The question is which of 14 crystals that contain silicon has a Young's modulus of 120.9 GPa, within 10.0 GPa. The Young's modulus is calculated with rigid-ion Morse in LAMMPS, one candidate at a time.

Values of the volume per atom, known from earlier calculations, are given for each candidate in the table below.

| candidate | structure | volume per atom (Å³) |
|---|---|---|
| TiZn3NiSiO8 | R3m | 9.997 |
| MgSiO3 | R32 | 9.104 |
| SiO2 | P3_121 | 12.676 |
| TiSiGe2O8 | Cmmm | 9.395 |
| Ba4Si3GeO12 | P1 | 16.760 |
| SiGe2SnO8 | Imm2 | 9.744 |
| Ba2SiGeO6 | P2_1 | 17.068 |
| Li4SiO4 | Cmcm | 9.231 |
| Ca2SiO4 | P2_1/c | 13.752 |
| Mg4SiGeO8 | P3m1 | 11.096 |
| Ti2SiGeO8 | Immm | 9.657 |
| Zr2SiSnO8 | P-1 | 11.402 |
| Ti2SiGeO8 | C2/m | 9.649 |
| Mg2Zn2SiGeO8 | Imm2 | 9.885 |

Within crystals that contain silicon, those with a larger volume per atom have mostly shown a lower Young's modulus in earlier results, and the selection follows this rule. The search opens with Ba4Si3GeO12, at 51.0 GPa. With the result below the target, the search moves to a smaller volume per atom and takes Ca2SiO4 (13.752 Å³), which gives 70.1 GPa. A value that is too low calls for a smaller volume per atom, so SiO2, whose volume per atom is 12.676 Å³, is calculated next, giving 90.2 GPa. From a linear estimate, the target should correspond to a volume per atom of about 11.033 Å³. Next is Mg4SiGeO8, whose volume per atom of 11.096 Å³ is nearest to that, giving 128.7 GPa. This is the crystal that matches 120.9 GPa, found after four runs.